For TaNbMo2S8 (Imm2), which biaxial strain in the (010) plane gives a mean nearest-neighbour distance of 2.4332 Å, to within 0.0010 Å? Calculations with rev-vdW-DF2, run in CP2K, will tell us. Calculations can only be run at the following settings: -1, 0, +1 and +2 %.

A first run at 0 % yields 2.4406 Å. Our value is too high. It is known that stretching a crystal usually moves its atoms apart, so the search continues with -1 %. This gives 2.4336 Å. The target of 2.4332 Å is met within the tolerance, and the search ends here.